The aim is the pressure at which AlGaB2N4 (R3m) has a volume per atom of 8.153 Å³, within 0.010 Å³. Runs with PET-OMAD-S in UPET are used to find it. The available settings are limited to 0, 3, 6 and 9 GPa.

Starting at 0 GPa gives a value of 8.349 Å³. It is known that pressure lowers the volume per atom. The value so far being too high, 6 GPa was chosen next and gave 8.158 Å³. This is within the tolerance. The search ends after two runs.